Search over pressure for CuBiSeO (P4/nmm), target density 9.31 g/cm³ within 0.07 g/cm³, using PBE in VASP 6.6.1. Settings other than 0, 4, 8 and 16 GPa cannot be run.

First run at 16 GPa: 9.95 g/cm³.

The value is too high. Since pressure raises the density, the next setting is 8 GPa, which gives 9.35 g/cm³.

The target of 9.31 g/cm³ is met within tolerance, so the search stops here.